Finding the pressure that gives MnWSb2 (P-3m1) a chosen volume per atom

At which pressure does the volume per atom of MnWSb2 (P-3m1) come to 19.828 Å³, within 0.100 Å³? The following runs with PBE in GPAW 26.7.0 settle this. The available settings are 0, 1.5, 3, 4.5 and 6 GPa. Calculations at any other setting cannot be requested.

Our first setting is 6 GPa. The result is 18.306 Å³. The next run uses 4.5 GPa. It was chosen because the value so far is too low and because pressure lowers the volume per atom. The result is 19.510 Å³. Still short of the target after a step in the right direction, we go on to 3 GPa. The result is 19.797 Å³. This meets the target within the tolerance, and the search is complete after three runs.